# Finding the biaxial strain in the (0001) plane that gives In2TeSe (P-6m2) a chosen mean nearest-neighbour distance

We want the biaxial strain in the (0001) plane that brings the mean nearest-neighbour distance of In2TeSe (P-6m2) to 2.742 Å. A deviation of up to 0.002 Å is accepted. The runs use LDA, in CP2K 2026.2. The available settings are 0, +1.5, +3 and +4.5 %. No others can be run.

A first calculation at 0 % gives 2.718 Å. The current value is too low. It is known that stretching a crystal usually moves its atoms apart. This points towards +3 %, which gives 2.742 Å. That is close enough to 2.742 Å. The search stops after two runs.